**The volume per atom of AlCo4CuSe8 (F-43m) and the strain along [111] under uniaxial stress needed to reach a given value**

Using MACE-MPA-0 in MACE, we search for the strain along [111] under uniaxial stress at which the volume per atom of AlCo4CuSe8 (F-43m) equals 18.422 Å³ to within 0.006 Å³. Here the choice is limited: a run can be performed at -1.5, -1, -0.5 and 0 %, and at no other setting.

The search opens with a run at 0 %, which gives 18.503 Å³. We know that stretching a crystal usually gives it more volume. With the current value too high, this points us toward −1 %, and the run there gives 18.424 Å³. The result therefore lies close enough to the target of 18.422 Å³, and we stop after two runs.